Tuning the volume per atom of AlInSbN (Cm) by changing the biaxial strain in the (010) plane

In this example, the question is at which biaxial strain in the (010) plane the volume per atom of AlInSbN (Cm) reaches 19.25 Å³, within 0.05 Å³. To answer it, we run calculations with PBEsol in the unnamed code. Keep in mind that runs can only be done at the following settings: -2, -1, 0, +1 and +2 %.

At 0 %, the first run comes out at 19.55 Å³.

So far the value is too high. Since stretching a crystal usually gives it more volume, the next setting should lie on the side this points to, so we try -1 %. It gives 19.28 Å³. That is within the tolerance of the target, so the search is finished.